My goal was to find, among 10 crystals that contain carbon, one whose minimum direct gap comes to 2.5 eV within 0.2 eV. I ran HSE06@PBE calculations in GPAW for one candidate at a time. Before these calculations I had relaxed the crystal structures with PBEsol. For guidance I used the known mean atomic mass of each candidate, given in this table.

```
candidate  structure  mean atomic mass (u)
LiInC       P6_3/mmc                    45
LiBC        P6_3/mmc                    10
Ge2CO6            C2                    28
CO2           C222_1                    15
CdCN2           R-3m                    38
LiGaC       P6_3/mmc                    30
SiSn3C4        P-43m                    54
Si3GeC4           Cm                    26
CaSe3C          R-3c                    58
Sr6GeCO2        Imm2                    64
```

From what we already know about crystals that contain carbon, a smaller minimum direct gap usually comes with a higher mean atomic mass. That guided the next pick. I started with Sr6GeCO2, whose minimum direct gap came out at 1.3 eV. That was too low. I tried SiSn3C4 next, with a mean atomic mass of 54 u, which is lower, and found 2.4 eV. So this is the crystal I was looking for, and I stopped after two runs.